The aim here is to find the biaxial strain in its plane for which NiSe (single layer) has a mean nearest-neighbour distance of 2.3604 Å, to within 0.0008 Å. Calculations were carried out with VASP at the revPBE level. Runs are available at 0, +1, +2 and +4 % and at no other settings.

The initial setting of 0 % results in 2.3538 Å. The value obtained so far is too low. Since stretching a crystal usually moves its atoms apart, the next run was made at +1 %, which gives 2.3567 Å.

The last two values, joined by a straight line, point to about +2.3 %. Since +2 % is the closest available setting, it was used next and gives 2.3604 Å. This meets the target within the tolerance, and the search is therefore complete.